The question is at which biaxial strain in the (001) plane the strain normal to the plane of BaSrHf2O6 (Fm-3m) reaches 1.46 %, within 0.10 %. We answer it with PBEsol calculations in GPAW. Runs exist for -3, -1.5, +1.5 and +3 %. Those are the only settings we can pick from.

At +1.5 %, the first calculation comes out at −0.62 %. The value so far is too low. We know that a crystal that is stretched in a plane usually gets thinner across it, so the next setting should lie on the side that corrects this. That points to −3 %, which gives 1.42 %. That meets the target of 1.46 % within the tolerance. The search took two runs in total.